At which pressure does the basal-plane Drude plasma energy of MoP (WC type) reach 5.34 eV, within 0.02 eV? Calculations with PBEsol in VASP can answer this. Runs were possible at a fixed set of settings only. These were 0, 4, 8 and 16 GPa.

The search begins at 0 GPa, with a result of 5.25 eV.

A value that is too low at an end of the range leaves just one direction to go. So the search moves to 4 GPa. This run gives 5.34 eV.

That is within the tolerance, and the search ends.